The aim is to determine at which biaxial strain in the (11-20) plane the mean nearest-neighbour distance of AlGaO3 (R32) reaches 1.873 Å, within 0.002 Å. This is addressed with calculations at the PBEsol level in VASP. Calculations are available only at -3.6, -2.4, -1.2 and 0 %.

At 0 %, the starting point, the calculation gives 1.887 Å. Because stretching a crystal usually moves its atoms apart, a value that is too high points to −2.4 % as the next setting. This run gives 1.861 Å.

A straight line through the two most recent results suggests the target near −1.3 %. The closest available setting is at −1.2 %, and there the value is 1.874 Å. This satisfies the tolerance. The search therefore ends, having required three runs in total.

The following table gives all runs in the order in which they were made.

| strain (%) | mean nearest-neighbour distance (Å) |
|---|---|
| 0 | 1.887 |
| −2.4 | 1.861 |
| −1.2 | 1.874 |